Looking among 12 films that contain oxygen for an ionisation energy of 3.3 eV within 0.2 eV. Ionisation energy is calculated for one candidate at a time, with PBEsol in Quantum ESPRESSO. Earlier calculations give the band gap of each candidate:

```
candidate,crystal structure,film,band gap (eV)
SiO2(100),P2_1,4.4 Å,5.55
SrO(110),rock salt,9.1 Å,1.66
HfTiO4(110),Pmc2_1,3.6 Å,3.86
AlHO2(010),Pnma,7.1 Å,3.92
YCuO2(11-20),R-3m,7.0 Å,2.13
LiNbO3(0001),R-3,14.2 Å,3.98
WPbO4(001),I4_1/a,9.0 Å,3.07
NaClO3(001),P2_1/m,12.4 Å,4.99
BaSrCuO3(010),Imm2,8.1 Å,0.72
Al4SiO8(001),C2/m,14.8 Å,2.62
GaNO4(100),I-4,6.8 Å,2.46
Si3SeO5(110),–,"11 Å, Se at the surface",2.51
```

Earlier results for films that contain oxygen show that those with a larger band gap mostly have a higher ionisation energy. This guides the choice.

1. First candidate: HfTiO4(110), ionisation energy 7.5 eV.
2. This is too high, so a crystal with a smaller band gap is taken next: BaSrCuO3(010), whose band gap is 0.72 eV. It gives 3.4 eV.

It is within tolerance, so this is the crystal sought.